## Strain along [001] under uniaxial stress as a control of the mean nearest-neighbour distance in CuAu (P4/mmm)

At which strain along [001] under uniaxial stress does the mean nearest-neighbour distance of CuAu (P4/mmm) come to 2.7068 Å, within 0.0020 Å? We answer this with PBEsol calculations in VASP. Calculations are available only at -3, -1.5, 0, +1.5 and +3 %.

Starting at -3 %, we obtain 2.6698 Å.
The value so far is too low. Since stretching a crystal usually moves its atoms apart, the next run used -1.5 %, which gave 2.6774 Å.
The linear estimate from the last two runs places the target near +4.3 %. We run at +3 %, the closest available setting, and obtain 2.7061 Å.
This value falls within the tolerance, and no further runs are needed.